Films that contain oxygen: locating a crystal with a chosen electron affinity

Target: an electron affinity of 2.14 eV, within 0.20 eV. Candidates: 13 films that contain oxygen. Method: PBE in GPAW 26.7.0, one candidate per run. Before these calculations, all structures had been relaxed with PBEsol.

Earlier calculations give the band gap of each candidate:

| candidate | crystal structure | film | band gap (eV) |
|---|---|---|---|
| Mg2Pt3O8(0001) | R-3m | 14.5 Å | 1.35 |
| Si2SeO3(0001) | – | 7 Å, Se at the surface | 2.53 |
| SnO2(10-10) | P3_121 | 10.6 Å | 1.33 |
| TiO2(001) | P2_1/c | 7.4 Å | 2.82 |
| SiGeN2O(010) | Cc | 8.5 Å | 2.41 |
| CaHfO2F2(11-20) | R3m | 7.4 Å | 4.16 |
| GeO2(100) | P4_12_12 | 5.0 Å | 3.62 |
| GeSnO4(010) | Cmmm | 13.1 Å | 1.00 |
| TeO2(001) | P4_12_12 | 9.3 Å | 2.34 |
| Al3GaO6(11-20) | R-3 | 7.3 Å | 3.08 |
| SnSiO4(100) | Pmn2_1 | 5.9 Å | 1.35 |
| HfO2(001) | rutile | 9.6 Å | 3.94 |
| Cd2As2O7(110) | C2/m | 16.4 Å | 1.79 |

Among films that contain oxygen, those with a larger band gap mostly have a smaller electron affinity, according to earlier results. The search uses this trend.

We start with Al3GaO6(11-20). It gives 4.20 eV. Too high, so a crystal with a larger band gap is tried: CaHfO2F2(11-20), at 4.16 eV, which gives 1.46 eV. A straight line through the last two results puts the target at a band gap of about 3.89 eV. Of the remaining candidates, HfO2(001) comes nearest, at 3.94 eV. It gives 2.08 eV. This crystal matches the target of 2.14 eV. No further candidates are needed.